Question: at what biaxial strain in the (0001) plane does the maximum atomic spin moment of ZrCrCN (R3m) reach 2.118 μB, within 0.006 μB? I answered this with PBEsol calculations in VASP. The setting can only take the values -1.5, -1, -0.5 and 0 %.

The initial calculation at -1.5 % gives 2.035 μB.
Too low at the extreme setting means the remaining settings are all on one side. The next run uses -1 % and returns 2.082 μB.
From a linear estimate the target lies at about -0.62 %, so next is -0.5 %, the closest available. It gives 2.120 μB.
That is close enough to 2.118 μB to be within the tolerance, so no further runs are needed.